Exercise: which of 9 sheets that contain chlorine has a minimum direct gap of 2.30 eV, within 0.10 eV? The minimum direct gap is calculated with r2SCAN+D3(BJ) in GPAW 26.7.0, one candidate at a time. Start from mean nearest-neighbour distance, known for each candidate from earlier calculations.

| candidate | form | mean nearest-neighbour distance (Å) |
|---|---|---|
| SbAsI3Cl3 | single layer | 2.501 |
| YCl3 | 2 layers | 2.639 |
| AlCl3 | single layer | 2.324 |
| BiTeCl | single layer | 2.967 |
| CaCdCl4 | single layer | 2.662 |
| CdCl2 | turned 180°, Cl over Cl | 2.638 |
| BiClO | 2 layers | 2.559 |
| CaMg2Cl6 | single layer | 2.526 |
| MgCl2 | single layer | 2.500 |

Earlier results for sheets that contain chlorine show that a larger mean nearest-neighbour distance mostly goes with a smaller minimum direct gap. This guides the choice.

The first candidate is CaCdCl4, with a minimum direct gap of 4.90 eV.

Since the value is too high, BiTeCl follows, its mean nearest-neighbour distance being larger at 2.967 Å. It yields 2.25 eV.

This is the one looked for. It agrees with 2.30 eV within the tolerance.